Which of 12 crystals that contain strontium has an elastic constant C11 of 72.91 GPa, to within 9.00 GPa? To answer this, candidates are calculated one after another with PBE, using VASP. The table below records the volume per atom of the candidates, taken from earlier calculations.

```
candidate                  volume per atom (Å³)
KSrBr3 (P4/mbm)                          39.961
Sr3Zr2SnO9 (P4/mmm)                      14.344
Sr2PtSO6 (I4/m)                          12.252
SrGeN2 (P4/nmm)                          14.405
Sr2MgWO6 (Fm-3m)                         12.772
SrTaO3 (cubic perovskite)                13.440
SrCdF4 (P4/mmm)                          15.262
BaSrSO (R3m)                             24.871
SrMg2P2 (P-3m1)                          23.410
Sr4P2O (I4/mmm)                          26.791
SrSnO3 (cubic perovskite)                13.905
NaSrIn3P4 (P-43m)                        28.384
```

The choice among the candidates draws on earlier results for crystals that contain strontium, in which those with a larger volume per atom mostly have a lower elastic constant C11.

The search started from SrTaO3, for which the calculated elastic constant C11 is 374.10 GPa. As the value is too high, the search moved to a larger volume per atom, taking KSrBr3 (39.961 Å³). The outcome was 22.20 GPa. As the value is too low, the search moved to a smaller volume per atom, taking NaSrIn3P4 (28.384 Å³). The outcome was 66.18 GPa. This crystal is therefore the one sought, and the search is concluded after three runs.